This entry follows a search through 11 single layers for an electron affinity of 5.34 eV, within 0.05 eV. Each candidate is calculated in turn with HSE06, using VASP. The structures used here come from an earlier relaxation with PBEsol. The band gap of every candidate is already known from earlier calculations:

```
candidate  band gap (eV)
ZnCdCl4            5.720
KF                 6.624
ZnCdI4             3.227
Sc2CdSe4           2.076
NbReW2S8           1.619
NbReWMoS8          1.693
Ge4Se3S            1.368
AgBr               3.088
HfSn2Se5S          1.075
BSb                0.575
ZnCdBr4            4.734
```

Among single layers, a larger band gap has mostly gone with a smaller electron affinity in earlier results, and the search uses that as a guide.

1. We start with AgBr, which gives 4.14 eV.
2. Since that is too low, we pick HfSn2Se5S, whose band gap is smaller at 1.075 eV. Its result is 5.32 eV.

HfSn2Se5S comes out at 5.32 eV, close enough to 5.34 eV. In all, the search needed two runs.